The task is to find the biaxial strain in the (001) plane at which GaAlN2 (P-4m2) has an in-plane stress of -5.52 GPa, to within 0.50 GPa. I use MACE-MPA-0+D3(BJ) in MACE 0.3.16 for the runs. The workflow only runs at a fixed set of settings, so I can choose among -2, -1, +1 and +2 % and no other values.

My first run is at +1 % and gives 2.42 GPa.

So far the result has been too high. More stretching needs more tensile stress, which is why I chose -1 % for the next run. The result was -2.61 GPa.

From the last two runs, a linear estimate gives roughly -2.2 %. I use -2 %, as close as the settings allow, and get -5.40 GPa.

The search is complete after three runs, as the result falls within the tolerance.

The table below lists every run described above, in the order I made them.

```
strain (%),in-plane stress (GPa)
1,2.42
-1,-2.61
-2,-5.40
```